## Volume per atom of CrMoN2 (Pmm2) as a function of biaxial strain in the (001) plane

We want the biaxial strain in the (001) plane at which CrMoN2 (Pmm2) has a volume per atom of 9.061 Å³, to within 0.020 Å³. The runs below use PBE in VASP 6.6.1. Only the settings -1, 0, +1 and +2 % can be used here, so any value in between has to be judged from these runs.

Run 1 is at +1 % and yields 9.328 Å³. The current value is too high, and stretching a crystal usually gives it more volume. This points to -1 % as the next setting. The run gives 9.069 Å³. Done after two runs: the setting -1 % gives 9.069 Å³, within tolerance.